Crystals that contain oxygen and their densities: finding a match

The goal is a density of 6.127 g/cm³, with a tolerance of 0.100 g/cm³, among 11 crystals that contain oxygen. We work through them one by one with AM05 calculations in SIESTA. The mean atomic mass of every candidate is known in advance, so here it is.

| candidate | mean atomic mass (u) |
|---|---|
| SrHfCuO4 (I4mm) | 56.24 |
| NaLiNb2O6 (R3) | 31.17 |
| CdO (wurtzite) | 64.20 |
| MgBi2O6 (C2/m) | 59.81 |
| Zn2HgO3 (Cm) | 63.22 |
| SrTi2PbO6 (P4/mmm) | 48.65 |
| CoAsO3 (P4mm) | 36.37 |
| AlIn3O6 (R3) | 46.74 |
| CdSO4 (Pmn2_1) | 34.74 |
| Sr2WO4 (I4/mmm) | 60.44 |
| Li2ScRhO4 (P-3m1) | 28.22 |

Among crystals that contain oxygen, a higher mean atomic mass has mostly gone with a higher density in earlier results, so we can use the mean atomic mass as a guide.

For the first run we take MgBi2O6 and get 7.001 g/cm³. The result is above the target, so we pick a crystal with a lower mean atomic mass, namely SrTi2PbO6 at 48.65 u, and get 6.702 g/cm³. The value is above the target, so we move to AlIn3O6, with its lower mean atomic mass of 46.74 u. It gives 6.593 g/cm³. Too high. We go to a lower mean atomic mass and take CoAsO3, whose mean atomic mass is 36.37 u. That gives 5.794 g/cm³. Think of it as an interval on the number line, from 36.37 u to 46.74 u. That's where the mean atomic mass ought to be, given the results and the rule behind the search. Every untried candidate lies outside it. The nearest point we actually reached is CoAsO3, at 5.794 g/cm³, so the search ends there.